In this section I try to find which of 10 crystals that contain indium has a band gap of 0.7 eV to within 0.1 eV, calculating the band gap of one candidate after another with PBE in CP2K. All calculations were done on structures that had previously been relaxed with PBEsol. The table below lists the known mean atomic mass of all the candidates.

| candidate | structure | mean atomic mass (u) |
|---|---|---|
| AlGaInN3 | Imm2 | 42 |
| InMo4Se8 | F-43m | 87 |
| Y3Al2GaIn2N8 | Cm | 46 |
| AlIn2As2P | Cm | 73 |
| NbMnInCo | F-43m | 80 |
| TiInN2 | P4/mmm | 48 |
| In2TeS | Ima2 | 97 |
| Al5InN6 | P3m1 | 28 |
| InAsO4 | P3_121 | 42 |
| SrAlInO4 | R3m | 42 |

Since earlier results for crystals that contain indium show that a higher mean atomic mass generally comes with a smaller band gap, this was used as a guide in the search.

Starting with InAsO4, the band gap comes out as 2.4 eV. This is too high, so the next candidate should have a higher mean atomic mass: InMo4Se8, with a mean atomic mass of 87 u, which gives 0.0 eV. A linear estimate from the last two results places the target near a mean atomic mass of 74 u. Among the candidates left, AlIn2As2P is closest at 73 u, and its result is 0.7 eV. As this falls within the allowed deviation from 0.7 eV, this crystal is the one that was sought, and the search stopped here.